The search covers 12 crystals that contain nickel and looks for an elastic constant C12 of 68.99 GPa, allowing 5.00 GPa. Candidates are calculated singly with PBEsol, using VASP.

Earlier calculations already provide the formation energy for every candidate, and these values are collected in the following table.

```json
[
  {"candidate": "NiS", "structure": "R3m", "formation energy (eV/atom)": -0.47},
  {"candidate": "MnFeNiPd", "structure": "P4mm", "formation energy (eV/atom)": 0.01},
  {"candidate": "YNiSb", "structure": "half-Heusler", "formation energy (eV/atom)": -0.95},
  {"candidate": "Ta2Ni", "structure": "I4/mcm", "formation energy (eV/atom)": -0.24},
  {"candidate": "Al2Ni", "structure": "antifluorite", "formation energy (eV/atom)": -0.44},
  {"candidate": "SrNi2O6", "structure": "P-31m", "formation energy (eV/atom)": -1.10},
  {"candidate": "CoNiPd", "structure": "P3m1", "formation energy (eV/atom)": 0.08},
  {"candidate": "Rb2NiO2", "structure": "I4/mmm", "formation energy (eV/atom)": -1.14},
  {"candidate": "Ti2NiW", "structure": "P4/mmm", "formation energy (eV/atom)": -0.22},
  {"candidate": "ZrNiRuSi2", "structure": "I-4m2", "formation energy (eV/atom)": -0.84},
  {"candidate": "MnNi", "structure": "CsCl type", "formation energy (eV/atom)": 0.04},
  {"candidate": "CoNiCuSn", "structure": "F-43m", "formation energy (eV/atom)": 0.03}
]
```

Since, among crystals that contain nickel, the elastic constant C12 has mostly been higher where the formation energy is higher, the workflow takes this into account when choosing the next candidate.

The first candidate is MnNi, whose elastic constant C12 comes out as 165.97 GPa.

Since the result lies above the target, a crystal with a lower formation energy is taken next: ZrNiRuSi2, at -0.84 eV/atom, which gives 147.12 GPa.

This is too high, so the next candidate should have a lower formation energy. The choice is Rb2NiO2, whose formation energy is -1.14 eV/atom, and it gives 20.11 GPa.

From the last two points, a linear estimate suggests a formation energy of roughly -1.02 eV/atom. The candidate nearest to this is YNiSb, with -0.95 eV/atom, and its result is 47.79 GPa.

The search finishes without success after four runs. The computed values, read together with the selection rule, narrow the expected formation energy to the range from -0.95 eV/atom to -0.84 eV/atom, and no candidate that has not yet been run lies within it. The closest of the completed calculations was for YNiSb, which gave 47.79 GPa.